Among 14 crystals of three elements, the one with a maximum zone-centre phonon frequency without LO shift of 716.0 cm⁻¹, within 20.0 cm⁻¹, is sought. The maximum zone-centre phonon frequency without LO shift is calculated for one candidate at a time with PBE in VASP 6.6.1.

The candidates are listed below together with their volume per atom, taken from earlier calculations.

| candidate | volume per atom (Å³) |
|---|---|
| Al3InAs4 (P-4m2) | 24.92 |
| TaWSi2 (P-6m2) | 15.60 |
| PdSiGe (P4/nmm) | 16.76 |
| MgGeN2 (R3m) | 12.31 |
| Zr3MoN4 (P-6m2) | 11.57 |
| Al4As3P (Amm2) | 22.84 |
| Ca2AgSi (Amm2) | 25.47 |
| Sc3GaN4 (P-6m2) | 13.07 |
| AlInTe3 (P6_3/mmc) | 32.46 |
| Al4P3N (P-43m) | 17.71 |
| HfGeO3 (Amm2) | 14.13 |
| Sr2TiO4 (I4/mmm) | 13.95 |
| KBiO3 (cubic perovskite) | 15.67 |
| Al5InN6 (R3) | 11.42 |

The choice of the next candidate was guided by earlier results for crystals of three elements, according to which the maximum zone-centre phonon frequency without LO shift mostly falls as the volume per atom rises. The first candidate is TaWSi2, for which a maximum zone-centre phonon frequency without LO shift of 416.7 cm⁻¹ is obtained. As the value falls short of the target, a candidate with a smaller volume per atom is chosen, namely Al5InN6 (11.42 Å³), which yields 723.8 cm⁻¹. As this value lies within the tolerance of the target, the search among the crystals was concluded with this candidate.